The question for this entry: at which biaxial strain in the (10-10) plane does the mean nearest-neighbour distance of Al2SbAs (R3m) reach 2.532 Å, within 0.001 Å? We answer it with SevenNet-0 calculations in SevenNet 0.13.0. Runs are possible only at 0, +0.8, +1.6 and +2.4 %.

Starting point: +0.8 %, which gives 2.526 Å.

The current result is too low. It helps to recall that stretching a crystal usually moves its atoms apart. Following that, we moved to +2.4 %, with a result of 2.538 Å.

A linear estimate from the last two runs points to about +1.60 %. We run at the closest available setting, +1.6 %, and get 2.532 Å.

This is within the tolerance, and the search is complete after three runs.